Setting the volume per atom of CdAu (R-3m) by way of the share of Cd replaced by Zn

The question is at what share of Cd replaced by Zn the volume per atom of CdAu (R-3m) equals 16.7 Å³, give or take 0.1 Å³. Each run is an AM05 calculation in SIESTA. The choice is limited to 0, 25, 50, 75 and 100 %. Settings in between can't be run.

The first run, at 25 %, gives 17.4 Å³.

That is too high. One run alone does not tell which way to go, so the next is at 75 %. It gives 16.0 Å³.

A straight line through the last two runs reaches the target at about 50 %. The nearest available setting is 50 %, which gives 16.7 Å³.

This meets the target, and we stop.